# Lattice parameter c of ZrSiO4 (Cmmm) as a function of pressure

The task is to determine the pressure at which the lattice parameter c of ZrSiO4 (Cmmm) reaches 2.949 Å, within 0.002 Å. This is addressed by calculations with PBEsol in GPAW. Only the following settings can be evaluated: 0, 3, 6 and 12 GPa.

The starting point is 12 GPa. The result there is 2.921 Å.

The value so far is too low. Since pressure usually shortens the lattice parameters, the next run uses 3 GPa, which gives 2.949 Å.

The result agrees with the target of 2.949 Å within the tolerance, so no further runs are needed.